## Picking one of the crystals of space group P-6m2 by its degree of spin polarisation near the Fermi level

We look for a crystal with a degree of spin polarisation near the Fermi level of 65 %, within 2 %. There are 9 crystals of space group P-6m2 to choose from. Each candidate is calculated on its own, with r2SCAN+rVV10 in VASP 6.6.1.

Here is the mean nearest-neighbour distance for each candidate, taken from earlier calculations.

| candidate | mean nearest-neighbour distance (Å) |
|---|---|
| ZrCrN2 | 2.183 |
| MnTeS | 2.568 |
| VWSe2S2 | 2.449 |
| VMoP2F2 | 2.342 |
| ReMoS4 | 2.398 |
| Cr2SbTe | 2.794 |
| VMoP2I2 | 2.541 |
| VWS4 | 2.381 |
| ReMoTe4 | 2.712 |

We use a trend from earlier results. In crystals of space group P-6m2, a larger mean nearest-neighbour distance usually comes with a higher degree of spin polarisation near the Fermi level.

The search begins with MnTeS, which gives 84 %. The result is too high. Next comes a crystal with a smaller mean nearest-neighbour distance. We take ReMoS4 (2.398 Å) and get 65 %. This matches the target of 65 %. The search ends here.